Search over biaxial strain in the (001) plane for a target maximum zone-centre phonon frequency without LO shift in LuH2 (fluorite)

The aim here is to find the biaxial strain in the (001) plane at which the maximum zone-centre phonon frequency without LO shift of LuH2 (fluorite) reaches 1227.96 cm⁻¹ within 2.00 cm⁻¹, using vdW-DF-cx calculations in SIESTA. Runs are available at 0, +0.75, +1.5 and +2.25 % and at no other settings, which means the setting in question can only be one of these.

At 0 %, the first value obtained is 1246.46 cm⁻¹. With the first run placed at an extreme setting and its result too high, the remaining choices all lay on one side of it. The search therefore continued with +1.5 %, and the result there was 1214.33 cm⁻¹.

From a straight line through the last two runs, the target should be reached at about +0.86 %. The next run is therefore made at +0.75 %, the nearest setting available, and gives 1229.20 cm⁻¹. This lies within the tolerance, so the search ends here after three runs.